## Screening crystals of space group Cmmm for a specified transverse speed of sound

Target: a transverse speed of sound of 3.701 km/s ± 0.100 km/s. Candidates: 11 crystals of space group Cmmm. Method: PET-MAD-S 1.6, UPET, one candidate per run. Below is the known mean atomic mass of every candidate.

```
candidate  mean atomic mass (u)
AgMo                      101.9
Nb2WMo                    116.4
WMoS2O2                    62.7
Hf3MoN4                    85.9
Sc5InN6                    35.3
VMoGe4                     72.9
YSc5N6                     33.1
ZrHf2NbN4                  74.6
Mo4C3                      60.0
Cd6Te5Se                  116.0
Ti2TaNbN4                  53.2
```

Earlier results for crystals of space group Cmmm show that those with a higher mean atomic mass mostly have a lower transverse speed of sound. This guides the choice of candidates.

The first candidate is ZrHf2NbN4, and its transverse speed of sound comes out at 3.200 km/s.

Below target. Next: WMoS2O2, lower mean atomic mass (62.7 u). Result: 3.630 km/s.

This is the crystal that was sought, and the search ends.